### Adjusting the biaxial strain in the (0001) plane to give La2SO2 (P-3m1) a chosen basal-plane lattice thermal conductivity at 300 K

The aim is a basal-plane lattice thermal conductivity at 300 K of 4.80 W/(m K) for La2SO2 (P-3m1), within 0.40 W/(m K), by changing the biaxial strain in the (0001) plane. Each setting was calculated with PBEsol, using VASP 6.6.1. Since the calculations can only be done at 0, +1.5, +3 and +4.5 %, the question really comes down to which of these settings gets closest.

I started at 0 %, which gives 12.80 W/(m K). Starting at an extreme setting has a useful consequence here: the value was too high, so every remaining candidate lies on the same side. The next run used +3 % and returned 7.16 W/(m K). A straight line through the last two runs reaches the target at about +4.3 %. The nearest setting available is +4.5 %, which gives 4.65 W/(m K). That is within the tolerance, so the search stops here.